Among 11 crystals that contain strontium, a crystal with a mean nearest-neighbour distance of 2.102 Å, within 0.020 Å, was sought. Candidates were calculated one after another with PBEsol in VASP.

The table below gives the mean atomic mass of every candidate, which was known beforehand.

```
candidate   structure  mean atomic mass (u)
KSrZrNbO6    P4_2/mmc                  40.7
Sr2MgWS6         I4/m                  57.6
Sr2GaSbO6        I4/m                  46.3
Sr2NbSnO6        P4/m                  48.3
Sr3Mn2O5         Immm                  45.3
Sr3TiMoO8         R3m                  41.1
SrScCuS3         Cmcm                  48.7
BaSr3Li4P4       C2/m                  46.0
SrTaSe2         P-6m2                 106.6
Sr3Nb2SnO9     P4/mmm                  47.4
SrZrSnPbO6        I-4                  60.1
```

Previous results for crystals that contain strontium indicated that the mean atomic mass and the mean nearest-neighbour distance mostly rose together, with a higher mean atomic mass usually meaning a larger mean nearest-neighbour distance. This informed the selection. For the first candidate, Sr3Nb2SnO9, the calculation gave a mean nearest-neighbour distance of 2.178 Å. The value exceeded the target, and Sr3TiMoO8, whose mean atomic mass of 41.1 u was lower, was calculated next. It gave 1.932 Å. A straight line through the last two results gave about 45.5 u for the mean atomic mass at the target. The candidate left closest to this was Sr3Mn2O5, at 45.3 u, and it gave 2.113 Å. It was thus the crystal the search had aimed at, and no further candidates were examined.